# Pressure as a handle on the volume per atom of CdSe (wurtzite)

For CdSe (wurtzite), the task is to tune the pressure until the volume per atom is 27.846 Å³ to within 0.040 Å³. The calculations were done with AM05 in Quantum ESPRESSO. We can only run at 0, 0.5, 1 and 1.5 GPa, which means the closest match among those is the best we can report.

Starting at 0 GPa, the result is 28.378 Å³. The current value is too high, and pressure lowers the volume per atom. That makes 1 GPa the sensible next step. It gave 27.846 Å³. This one is inside the tolerance, which ends the search.